**Finding the pressure that gives SrRu2PbO6 (Fm-3m) a wanted volume per atom**

Using MACE-MPA-0 in MACE 0.3.16, the volume per atom of SrRu2PbO6 (Fm-3m) is calculated at several values of the pressure until it comes to 12.364 Å³, within 0.020 Å³. Possible runs are restricted to the settings 0, 1.5, 3 and 6 GPa.

Starting at 0 GPa, the value comes out as 12.784 Å³. The value so far is too high. Since pressure lowers the volume per atom, the next setting should lie on the side that corrects this, so the next run uses 3 GPa. It gives 12.563 Å³. A linear estimate through the two latest runs points to about 5.7 GPa. Taking the nearest setting, 6 GPa, we obtain 12.363 Å³. With this, the target 12.364 Å³ is met within the tolerance. The search is complete.